This search finds the pressure for which Hf2TiPb3O9 (P4/mmm) reaches a lattice parameter a of 4.0483 Å, with a tolerance of 0.0040 Å. Runs use PBE in VASP 6.6.1. Only the following settings are available for runs: 0, 4, 8 and 12 GPa.

The search begins at 12 GPa, with a result of 4.0232 Å. The current value is too low, and pressure usually shortens the lattice parameters. The search therefore moves to 4 GPa. The result there is 4.0775 Å. A linear estimate from the last two runs puts the target at about 8.3 GPa. The run at 8 GPa, the closest setting, gives 4.0491 Å. The target is met within the tolerance, which ends the search.